**A search of crystals of space group Immm that contain germanium for a prescribed density of states near the Fermi level**

The question considered here is which of 9 crystals of space group Immm that contain germanium has a density of states near the Fermi level of 1.718 states/eV per atom, within 0.006 states/eV per atom. The density of states near the Fermi level is calculated for one candidate at a time with PBEsol in VASP.

The following table gives the mean atomic mass of every candidate, which is available beforehand:

| candidate | mean atomic mass (u) |
|---|---|
| LiGe | 40 |
| Pd2Pt4Si2Ge | 125 |
| EuZnGe | 97 |
| PtGe2Se3 | 96 |
| Zr2ZnNiGe2 | 75 |
| CrGe2Se3 | 72 |
| CrGe2S3 | 49 |
| CoNi2Ge6 | 68 |
| Co2PtGe6 | 83 |

For crystals of space group Immm that contain germanium, previous results indicate that the density of states near the Fermi level is mostly higher where the mean atomic mass is higher. The choice of the next candidate is based on this trend.

1. The search begins with Co2PtGe6. Its density of states near the Fermi level is calculated to be 0.325 states/eV per atom.
2. Being too low, this result points to a crystal with a higher mean atomic mass. The choice falls on EuZnGe (97 u), which yields 1.719 states/eV per atom.

This value agrees with the target of 1.718 states/eV per atom within the tolerance, so this crystal is the one sought.